### Screening of crystals that contain antimony for a chosen mean nearest-neighbour distance

We seek, among 12 crystals that contain antimony, a crystal whose mean nearest-neighbour distance equals 2.5967 Å to within 0.0300 Å. Each candidate is computed in turn with LDA in Quantum ESPRESSO. For every candidate, mean atomic mass is known in advance:

| candidate | structure | mean atomic mass (u) |
|---|---|---|
| ZrSb | rock salt | 106.49 |
| HgSb3 | Cu3Au type | 141.47 |
| YPtSb | half-Heusler | 135.25 |
| CuSbBr4 | P2/m | 84.15 |
| Al2SbAs | R3m | 62.66 |
| MgGeSbAs | I2_12_12_1 | 73.40 |
| AlGa3SbN3 | P3m1 | 49.99 |
| In2BSb3 | I-4m2 | 100.95 |
| Li2CuSb | P6_3/mmc | 49.80 |
| Al2InSb3 | Imm2 | 89.01 |
| La2SbAs | P4/mmm | 118.63 |
| Al3SbAsP | P3m1 | 51.43 |

For crystals that contain antimony, earlier results show that a higher mean atomic mass mostly goes with a larger mean nearest-neighbour distance. This trend guides the choice of the next candidate.

The calculation for HgSb3 comes first and returns 3.2893 Å. Next is MgGeSbAs, whose mean atomic mass of 73.40 u is lower. Its result is 2.5257 Å. Following a straight line through the last two results points to a mean atomic mass of roughly 79.73 u. The nearest candidate, CuSbBr4 with 84.15 u, gives 2.6095 Å. This crystal is the one sought, and the search ends after three runs.